At which pressure does the lattice parameter c of TaMoSe4 (P2/m) come to 6.2884 Å, within 0.0070 Å? This is determined here by calculations with rev-vdW-DF2, carried out in VASP. Only the settings 0, 0.5, 1 and 1.5 GPa were available for the runs.

A first calculation at 0 GPa returns 6.3407 Å. At this point the result is too high. It is known that pressure usually shortens the lattice parameters. This points the search toward 1 GPa, where the value is 6.2390 Å. From the last two runs, a linear estimate puts the target at about 0.51 GPa. The closest setting available is 0.5 GPa, and there the result is 6.2858 Å. This is within the tolerance of the target, so the search ends here.